In this example we search 8 crystals that contain tellurium for an effective hole mass of 0.167 mₑ, allowing 0.006 mₑ, and we calculate the effective hole mass of one candidate at a time with PBE+D3 in SIESTA. The geometries entering these calculations come from a prior relaxation with PBEsol.

Earlier calculations provide the band gap for each of the candidates, and we collect these values in the table that follows.

| candidate | structure | band gap (eV) |
|---|---|---|
| Zn4TeSeS2 | P3m1 | 0.68 |
| MgCd3Te4 | P-43m | 1.25 |
| Mg3CdTe4 | P-43m | 2.05 |
| MgTe | zinc blende | 2.59 |
| MgCdTe2 | P-4m2 | 1.64 |
| CdTe | zinc blende | 0.84 |
| AlInHgTe4 | I-4 | 1.18 |
| MgZn2Cd2Te5 | Imm2 | 1.31 |

Among crystals that contain tellurium, a larger band gap has mostly gone together with a larger effective hole mass in earlier results. We use this trend to decide which candidate to try next.

Our first choice is AlInHgTe4, for which we obtain 0.215 mₑ. As the last result is too high, we pick CdTe, whose band gap of 0.84 eV is smaller, and find 0.166 mₑ. This crystal thus meets the target of 0.167 mₑ within the tolerance, and the search is complete after two runs.